Which of 11 crystals of space group I4/mmm that contain nitrogen has a transverse speed of sound of 4.988 km/s, to within 0.080 km/s? To find out, the transverse speed of sound is calculated for one candidate at a time with PET-OMAD-S in UPET 0.3.1. Each candidate comes with a known mean atomic mass, listed here:

| candidate | mean atomic mass (u) |
|---|---|
| Sc3InN4 | 38 |
| Sc3AlN4 | 27 |
| Hf2TiN3 | 74 |
| YSc2N3 | 37 |
| Sc4GaN5 | 32 |
| Hf3CN2 | 96 |
| HfTi2N3 | 53 |
| Zr2TiN3 | 45 |
| Nb4CN2 | 59 |
| Ti2Nb2C3N | 41 |
| Sc3GaN4 | 33 |

Among crystals of space group I4/mmm that contain nitrogen, a higher mean atomic mass has usually gone together with a lower transverse speed of sound. That pattern steers the search.

For Sc3GaN4, the first crystal calculated, the transverse speed of sound is 5.404 km/s.

Too high, so we turn to a higher mean atomic mass, choosing Ti2Nb2C3N (41 u), which gives 4.981 km/s.

This is the crystal being sought, so the search ends here.